Searching among crystals of space group P-6m2 for a chosen minimum optical phonon frequency

The search here runs through 12 crystals of space group P-6m2, looking for a minimum optical phonon frequency of 60.8 cm⁻¹ within 4.0 cm⁻¹. Each candidate is calculated in turn with PBEsol, using SIESTA.

Previous calculations supply the mean nearest-neighbour distance for all of the candidates, collected here.

```
candidate  mean nearest-neighbour distance (Å)
HfMoN2                                  2.1950
Sc2AlGaO6                               1.9413
AlGaIn2O6                               1.9700
Ca3Te2Se                                3.0715
ZrMoN2                                  2.1851
Pb4Se3S                                 2.9562
ScInN2                                  2.1568
BaAlGe                                  2.8657
Ba3SeS2                                 3.1933
Li6BiP                                  2.5624
SrLiAs                                  2.7838
BaYSiH                                  2.5812
```

Guided by earlier results for crystals of space group P-6m2, the search relies on the finding that those with a larger mean nearest-neighbour distance mostly show a lower minimum optical phonon frequency. To begin, BaYSiH is calculated. Its minimum optical phonon frequency is 76.6 cm⁻¹. Since the value is above the target, SrLiAs follows, its mean nearest-neighbour distance of 2.7838 Å being larger. It returns 99.8 cm⁻¹. The result for SrLiAs moved away from the target, against the rule of thumb, so mean nearest-neighbour distance is not all that counts. The search goes on. Since the value is above the target, Ba3SeS2 follows, its mean nearest-neighbour distance of 3.1933 Å being larger. It returns 54.5 cm⁻¹. Joining the last two results with a straight line points to a mean nearest-neighbour distance of roughly 3.1363 Å. That makes Ca3Te2Se, with 3.0715 Å, the next choice. It returns 62.9 cm⁻¹. This is the crystal the search was looking for, found after four runs.